We sought the pressure at which the density of MoSi2 (I4/mmm) reaches 6.670 g/cm³, within 0.020 g/cm³, using PBEsol calculations in VASP. Runs are available at 0, 3, 6 and 12 GPa and at no other settings.

At 0 GPa, the calculated value is 6.338 g/cm³. The current value is too low. As pressure raises the density, the appropriate next setting is 6 GPa, and this yields 6.504 g/cm³. The last two values, joined by a straight line, point to about 12.0 GPa. Since 12 GPa is the closest available setting, it was used next and gives 6.658 g/cm³. As this falls within the tolerance, the search stops, having taken three runs in total.